I wanted one of 12 elemental crystals with a shear modulus of 54 GPa, within 10 GPa. The candidates were calculated one by one with PBEsol in VASP. Here is the volume per atom for each candidate, taken from earlier calculations:

| candidate | structure | volume per atom (Å³) |
|---|---|---|
| Au | P6_3/mmc | 17.004 |
| La | P6_3/mmc | 34.119 |
| Sn | Cmmm | 27.881 |
| Ge | P4_32_12 | 20.354 |
| Zr | hcp | 22.480 |
| P | R-3m | 15.102 |
| Mg | C2/m | 22.547 |
| Cu | hcp | 11.363 |
| C | Ia-3 | 5.515 |
| Os | hcp | 13.909 |
| Ir | R-3m | 14.127 |
| Bi | R-3m | 34.421 |

Looking at earlier results for elemental crystals, those with a larger volume per atom tend to have a lower shear modulus. I used that to pick candidates. I started with Os, which gives 280 GPa. Too high. Moving to a larger volume per atom, the next candidate is Sn (27.881 Å³), which gives 14 GPa. A straight line through the last two results puts the target at a volume per atom of about 25.780 Å³. Of the candidates left, Mg is closest (22.547 Å³), and it gives 20 GPa. Too low. Moving to a smaller volume per atom, the next candidate is Ge (20.354 Å³), which gives 48 GPa. This one meets the target of 54 GPa, so the search ends here after four runs.